Matching a required formation energy within crystals that contain indium

Which of 13 crystals that contain indium has a formation energy of -1.3708 eV/atom, within 0.0600 eV/atom? Formation energy is calculated for one candidate at a time with r2SCAN in VASP. Mean atomic mass is already known for each candidate:

```
candidate          mean atomic mass (u)
InBP2 (P3m1)                       46.9
ScInN2 (P2/m)                      46.9
LiIn (R-3m)                        60.9
AlInCu2Te4 (I-4)                   97.4
YInCo2 (Pmma)                      80.4
In2AsP (P4/nmm)                    83.9
YSc7In4N12 (I4mm)                  43.0
AlIn5As4N2 (Pmm2)                  77.4
AlInAg2Te4 (I-4)                  108.5
GaIn4Sb5 (I-4)                    113.8
LiInO2 (P6_3/mmc)                  38.4
InAgPb2 (P-6m2)                   159.3
TaNb2In (P2/m)                    120.4
```

For crystals that contain indium, earlier results indicate that the formation energy is mostly higher where the mean atomic mass is higher. Candidates are selected accordingly.

In2AsP is calculated first. Result: -0.1155 eV/atom. The result exceeds the target. The next choice, YSc7In4N12, has a lower mean atomic mass of 43.0 u and gives -1.3950 eV/atom. The crystal sought has been found, after two runs.